Let us find, among 10 crystals of three elements, one whose volume per atom is 16.092 Å³ within 0.800 Å³. We calculate the candidates one by one with PBE in Quantum ESPRESSO 7.5.

We already know the mean atomic mass of every candidate, as listed below.

| candidate | mean atomic mass (u) |
|---|---|
| NaLiC2 (C2/c) | 13 |
| YNi2Si2 (I4/mmm) | 52 |
| AgBS2 (I-42d) | 46 |
| SnSiO4 (Pmn2_1) | 35 |
| Na3SI (Pm-3m) | 46 |
| Sc3AlN4 (Cmmm) | 27 |
| Zn3Cd4Te7 (Imm2) | 110 |
| ZrSi7C8 (P3m1) | 24 |
| MnPtTe2 (P-3m1) | 126 |
| CaZnO2 (P-6m2) | 34 |

To choose the next candidate, we use a trend from earlier results for crystals of three elements: where the mean atomic mass is higher, the volume per atom is mostly larger too.

The first candidate is CaZnO2. Its volume per atom comes out as 14.287 Å³. Since the result is too low, AgBS2 comes next. Its mean atomic mass of 46 u is higher. The calculation gives 16.357 Å³. This crystal meets the target, and we have found it after two runs.